The question is which of 13 crystals of four elements has an elastic constant C11 of 340.49 GPa, within 10.00 GPa. The elastic constant C11 is calculated for one candidate at a time with MACE-MPA-0 in MACE.

Values of the mean nearest-neighbour distance from earlier calculations are available for all candidates and are collected below.

```
candidate   structure  mean nearest-neighbour distance (Å)
Zr4Nb2CN5       P-3m1                               2.2643
FeCoIrSi        F-43m                               2.5253
ZnCdSi2O6          R3                               1.8552
Mn2NiPdSb2        R3m                               2.5809
NdCoAuSi3       P-6m2                               2.5593
CsCaI2Cl       P4/mmm                               3.1730
Mn6ZnAlC2      P4/mmm                               2.0821
LaTaSi2O8       I-4m2                               1.7571
Ba2NbBiO6      P4/mmm                               2.2814
CaLaTa2O6       Fm-3m                               2.1898
FeCoNi5Pd      P4/mmm                               2.5059
TiAl3Co3W        R-3m                               2.5924
Hf4ZnPbC2       P-6m2                               2.4639
```

Earlier results for crystals of four elements show that those with a larger mean nearest-neighbour distance mostly have a lower elastic constant C11. This guides the choice of candidates.

The first calculation concerns Ba2NbBiO6. Its elastic constant C11 comes out at 215.60 GPa.

This is below the target, so a crystal with a smaller mean nearest-neighbour distance is taken next. The choice is ZnCdSi2O6, whose mean nearest-neighbour distance is 1.8552 Å, and it gives 337.16 GPa.

With this result inside the tolerance, the search identifies this crystal as the one sought.